### Finding the thickness of a film with (11-20) faces at which FeCo (WC type) reaches a wanted work function

The task is to find the thickness of a film with (11-20) faces that brings the work function of FeCo (WC type) to 4.099 eV within 0.005 eV. I use r2SCAN in VASP for each run. All structures were first relaxed with PBE, and I used them as they were. Only the following settings can be computed: 5, 6.2, 7.5 and 8.7 Å.

The first run, at 8.7 Å, gives 4.085 eV. I began with the setting at the end of the range. The value there is too low, so the remaining candidates all lie on one side, and I continue with 7.5 Å, which gives 4.098 eV. This is within the tolerance, so the search ends here after two runs.